Selection of crystals that contain zinc by formation energy

Which of 15 crystals that contain zinc has a formation energy of -1.871 eV/atom, within 0.100 eV/atom? The formation energy is calculated for one candidate at a time with LDA in VASP. Known values of mean atomic mass for the candidates are as follows.

| candidate | mean atomic mass (u) |
|---|---|
| NbZnAu6 (P4/mmm) | 167.5 |
| MgZn5O6 (P3m1) | 37.3 |
| MgZn2S3 (Cm) | 41.9 |
| Zn8Cd2Te5Se4S (Pm) | 86.7 |
| ZnCuO2 (P3m1) | 40.2 |
| Zn3TeC (Pmmm) | 67.2 |
| MgZnO2 (Fd-3m) | 30.4 |
| ZnBe5O6 (Cm) | 17.2 |
| ZnCdSe2 (P3m1) | 83.9 |
| Cs2Zn3SN2 (P6/mmm) | 65.3 |
| Sm2YZn4Cd (R-3m) | 95.4 |
| ZnCdHgSe3 (Imm2) | 102.5 |
| MgZn2O3 (P3m1) | 33.8 |
| Zn2Ni6C (Fm-3m) | 55.0 |
| Mg6ZnCdO8 (Cmmm) | 28.2 |

For crystals that contain zinc, earlier results indicate that the formation energy mostly rises with the mean atomic mass: a higher mean atomic mass usually means a higher formation energy. This informs the selection.

For ZnCdSe2, the first candidate, the formation energy comes out as -0.570 eV/atom.

To lower the result, MgZn5O6, with a lower mean atomic mass of 37.3 u, is calculated next: -1.935 eV/atom.

This meets the target of -1.871 eV/atom within the tolerance, so the crystal is the one looked for.